# Finding a set minimum optical phonon frequency among crystals that contain antimony

This search covers 8 crystals that contain antimony. The target minimum optical phonon frequency is 21.5 cm⁻¹, within 1.0 cm⁻¹. Candidates are calculated one after the other with PBEsol in VASP.

Known values of volume per atom from earlier calculations are given in the table for each candidate.

| candidate | volume per atom (Å³) |
|---|---|
| Ga4SbAs2P (P-42m) | 23.403 |
| AlB2Sb3 (Imm2) | 21.320 |
| InBiSb2 (P-4m2) | 39.068 |
| Ca2AgSb (Heusler) | 25.736 |
| In4SbP2N (Pmm2) | 24.288 |
| InAu2Sb (P-6m2) | 22.359 |
| Ga5Sb2As2P (R3m) | 24.454 |
| HoNiSb (half-Heusler) | 20.541 |

The choice uses a trend seen before in crystals that contain antimony. Crystals of this kind with a larger volume per atom mostly have a lower minimum optical phonon frequency.

AlB2Sb3 is calculated first. The minimum optical phonon frequency is 54.1 cm⁻¹. Above the target. Next candidate: Ga5Sb2As2P, with a larger volume per atom of 24.454 Å³. Result: 35.7 cm⁻¹. A linear estimate places the target near a volume per atom of 26.873 Å³. The next candidate is Ca2AgSb (25.736 Å³), the closest of those remaining, with a result of 64.3 cm⁻¹. Ca2AgSb moved the value away from the target, against the rule of thumb. The volume per atom alone does not decide the result. The search continues. We are above the target and therefore move to a larger volume per atom. For InBiSb2, at 39.068 Å³, we find 21.1 cm⁻¹. It matches 21.5 cm⁻¹ within the tolerance. The search ends with this crystal.